### Target minimum direct gap among crystals that contain germanium

Which of 12 crystals that contain germanium has a minimum direct gap of 3.69 eV, within 0.20 eV? Candidates are calculated one at a time with PBE0@PBE in GPAW. Before these calculations, each structure was relaxed with PBEsol.

Each candidate is listed with its known mean atomic mass:

| candidate | mean atomic mass (u) |
|---|---|
| GeC2O6 (C222) | 21.4 |
| Si3Ge (P-4m2) | 39.2 |
| Zr2SiGeO8 (Cmmm) | 34.3 |
| Si3Ge2SnN8 (Pm) | 32.9 |
| Ge5SnN8 (Pm) | 42.4 |
| MgGeN2 (R3m) | 31.2 |
| SiGe (Ama2) | 50.4 |
| Mg2GeSnO6 (R3) | 33.6 |
| SiGe (P-3m1) | 50.4 |
| Si3Ge (Imm2) | 39.2 |
| HfGe5N8 (I-4) | 46.7 |
| Si3Ge3N8 (R3) | 29.6 |

For crystals that contain germanium, the minimum direct gap is mostly smaller where the mean atomic mass is higher, according to earlier results. The next candidate is chosen on this basis. Run 1: SiGe (Ama2), giving 1.65 eV. The result lies below the target, so the search moves to a lower mean atomic mass. Ge5SnN8, at 42.4 u, gives 3.71 eV. This crystal is the one sought, and the search ends.